### Tuning the lattice parameter c of YAlO3 (P3m1) by pressure

This search finds the pressure for which YAlO3 (P3m1) reaches a lattice parameter c of 5.9453 Å, with a tolerance of 0.0100 Å. Runs use PET-OMAD-S+D3(BJ) in UPET 0.3.1. The available settings are limited to 0, 2, 4 and 6 GPa. No other values can be run.

At 0 GPa, the result is 6.0303 Å. The value is too high. Since pressure usually shortens the lattice parameters, the next run uses 2 GPa, which gives 5.9425 Å. The result lies within the tolerance, and no further runs are needed. Between the runs, interpolation gives about 1.94 GPa for exactly 5.9453 Å.